## Selection of crystals that contain zinc with a given band gap

Which of 14 crystals that contain zinc has a band gap of 4.04 eV, within 0.10 eV? The band gap is calculated with LDA in FLEUR MaX-R8.1, one candidate at a time. The structures used here had been relaxed with r2SCAN in a previous step. For all candidates, the mean atomic mass is known in advance:

| candidate | mean atomic mass (u) |
|---|---|
| MgZnSi (half-Heusler) | 39.3 |
| MgZn3O4 (Pmc2_1) | 35.6 |
| CaZnF4 (P4/mmm) | 30.2 |
| La3Zn2Ag (P-3m1) | 109.2 |
| Zn2GaIn3O8 (R-3m) | 48.1 |
| MgZn2SeS2 (P3m1) | 49.7 |
| ZnTe (P6_422) | 96.5 |
| ZnSnN2 (R3m) | 53.0 |
| ZnGaCuSe3 (Cm) | 72.6 |
| ZnCdTeSe (Pmm2) | 96.1 |
| HfZn2SiO6 (P2_1/c) | 43.3 |
| TiZnO3 (R-3) | 32.2 |
| ZnPtTeSe (P4/mmm) | 116.8 |
| Zn2AlAgSe4 (I-42m) | 72.7 |

Earlier results for crystals that contain zinc show that those with a higher mean atomic mass mostly have a smaller band gap. This trend guides the choice of candidates.

For the first candidate, TiZnO3, the band gap comes out as 2.99 eV. The result falls short of the target. The next candidate therefore has a lower mean atomic mass: CaZnF4 (30.2 u), which gives 4.10 eV. This crystal meets the target of 4.04 eV within the tolerance, and the search stops.